**The formation energy of crystals that contain lanthanum and the choice of a candidate**

Among 10 crystals that contain lanthanum, a crystal is sought whose formation energy is -2.647 eV/atom, within 0.100 eV/atom. Each candidate is calculated in turn with PBEsol, using Quantum ESPRESSO.

The following table lists the mean atomic mass of each candidate, which is already known.

```
candidate     structure  mean atomic mass (u)
LaTiAlPbO6        F-43m                  51.7
LaYTi2O6          Fm-3m                  42.0
La2FeCoO6          C2/m                  48.9
RbLaPb2O6        P4/mmm                  73.5
LaTiAlGeO6        F-43m                  38.2
La6ZnSnC2        P4/mmm                 104.2
LaTa3Pb3O12         R3m                  78.7
LaYCF               R3m                  64.7
La3Sc        Cu3Au type                 115.4
LaScAlInO6          I-4                  42.2
```

The choice is guided by earlier results for crystals that contain lanthanum: in these, a higher mean atomic mass mostly accompanies a higher formation energy.

1. The first candidate is La3Sc, whose formation energy comes out as 0.028 eV/atom.
2. Since the result is too high, LaTiAlPbO6 is chosen next for its lower mean atomic mass of 51.7 u. The result is -2.883 eV/atom.
3. By a linear estimate from the last two results, the target corresponds to a mean atomic mass of about 56.9 u. The nearest remaining candidate is LaYCF, at 64.7 u. It gives -1.554 eV/atom.

The search ends here without a match. On the results so far and the rule guiding the search, the sought crystal should have a mean atomic mass between 51.7 u and 64.7 u, but none of the untried candidates falls in that range. The nearest result was that of LaTiAlPbO6, at -2.883 eV/atom.